Using GPAW 26.7.0 with PBEsol, we determined which biaxial strain in the (001) plane brings the density of Co3SiGe (Cmcm) to 8.018 g/cm³, allowing a deviation of 0.010 g/cm³. Runs are available at -2.4, -1.6, -0.8 and 0 % and at no other settings.

Starting at 0 %, we obtain 7.865 g/cm³. Because stretching a crystal usually lowers its density, a result that is too low points towards −1.6 %. The calculation at that setting gives 8.013 g/cm³. The search therefore ends at −1.6 %, with 8.013 g/cm³, after two runs.